# Electron affinity of PtSe2 (single layer) as a function of biaxial strain in its plane, and where it meets the target

Using PBEsol in Quantum ESPRESSO 7.5, I looked for the biaxial strain in its plane that brings the electron affinity of PtSe2 (single layer) to 4.391 eV, to within 0.007 eV. Keep in mind that we can run it at -0.75, 0, +0.75 and +1.5 %, and at no other setting.

The first run was at -0.75 %, with a result of 4.307 eV.
The first run was at one end of the available settings, and its result came out too low. That leaves only the settings on one side, so the next run used 0 %, which gives 4.342 eV.
A linear estimate from the last two runs gives about +1.05 %. The next run was therefore at +0.75 %, the nearest available setting, with a result of 4.377 eV.
Since the last step helped but didn't go far enough, I continued to +1.5 %. The result was 4.411 eV.
The closest result comes from +0.75 %, at 4.377 eV, and it still lies outside the tolerance. The target of 4.391 eV sits between the results for +0.75 % and +1.5 %, two neighbouring settings, and a straight line between those results would reach it at about +1.06 %.